I tried to determine the share of Si replaced by Sn at which SiGe (wurtzite) reaches a shear modulus of 43.53 GPa, allowing a deviation of 1.00 GPa. All runs were done with PET-MAD-S 1.6 in UPET. I could only run the calculations at 0, 33.3, 66.7, 83.3 and 100 %.

The first calculation was at 0 %, and the result was 49.00 GPa. The starting setting was already at the limit of the range, and the value was too high, so only one direction was left to search. The run with 33.3 % gave 43.58 GPa. Since this lies within the tolerance, I took it as the final result and stopped.